### Step by step: choosing the biaxial strain in the (0001) plane for a wanted strain normal to the plane in Sn2TeSeS2 (P3m1)

The task was to find the biaxial strain in the (0001) plane that brought the strain normal to the plane of Sn2TeSeS2 (P3m1) to −2.37 %, within 0.20 %. Each run was an LDA calculation done in SIESTA 5.4.2. We restricted ourselves to -2, -1, +1 and +2 %, because no calculations could be carried out at any other setting.

We started at −2 % and got 2.10 %. We were too high at this stage. Since a crystal that is stretched in a plane usually gets thinner across it, we moved to +1 %, on the side that should correct this. That run gave −1.14 %. Using a linear estimate from the last two runs, we expected the target at about +2.1 %. The run at +2 %, the nearest available setting, gave −2.31 %. This met the target of −2.37 % within the tolerance, so we stopped.